At which pressure does the lattice parameter b of Ta3NbCN3 (Cm) hit 3.14 Å, within 0.01 Å? We find out by running PBE calculations in CP2K. For this study, runs are limited to 0, 3, 6 and 12 GPa, with nothing in between.

First up is 0 GPa, giving 3.20 Å.

So far the result is too high. We know that pressure usually shortens the lattice parameters, so that points to 3 GPa as the next setting. It gives 3.18 Å.

Still short of the target after a step in the right direction, we continue to 6 GPa, which gives 3.17 Å.

The straight line through the two most recent runs hits the target around 15.0 GPa. At 12 GPa, the nearest available setting, we get 3.14 Å.

Done. At 12 GPa the result is 3.14 Å, close enough to 3.14 Å, and it took four runs.